Using EAM in LAMMPS, we look for the biaxial strain in the (100) plane that brings the volume per atom of WMo5 (C2/m) to 15.87 Å³, within 0.03 Å³. Keep in mind, though, that runs are possible at 0, +1, +2 and +3 % and nowhere in between.

First we try 0 %. That gives 15.71 Å³.

What we have so far is too low. Physics helps here: stretching a crystal usually gives it more volume. Following that, the next setting is +1 %, and it gives 15.89 Å³.

That is within the tolerance of the target, so the search stops here.

For exactly 15.87 Å³, interpolation between the runs gives about +0.89 %.